I wanted to find, among 13 crystals that contain zirconium, one with a density of 5.896 g/cm³ give or take 0.100 g/cm³. Each candidate was calculated in turn with PBE in VASP.

The table below gives the known mean atomic mass of each candidate.

| candidate | structure | mean atomic mass (u) |
|---|---|---|
| Lu2ZrS2N2 | P-6m2 | 76.2 |
| Zr2NbSiO8 | Cmmm | 36.0 |
| NaLaZr2O6 | P4/mmm | 44.0 |
| Sc2ZrGeO7 | Cmc2_1 | 33.3 |
| ZrTiGe2 | Pmma | 71.1 |
| ZrTiPb2O6 | P4mm | 64.9 |
| ZrNb2Pb3O9 | Pm | 69.5 |
| Sr3Zr2PbO9 | P4/mmm | 53.1 |
| CaSc2ZrO6 | R3 | 31.7 |
| BaZrAl2O6 | R32 | 37.9 |
| Zr2NbGeO8 | P-4m2 | 39.7 |
| Zr3O | P6_322 | 72.4 |
| ZrHfGe2O6 | P4/mmm | 51.1 |

In earlier results for crystals that contain zirconium, the ones with a higher mean atomic mass mostly had a higher density, which is what I used here. I started with CaSc2ZrO6, which gives 4.112 g/cm³. To bring the value up, Sr3Zr2PbO9 is chosen for its higher mean atomic mass (53.1 u). Result: 5.918 g/cm³. So this crystal is the answer, after two runs.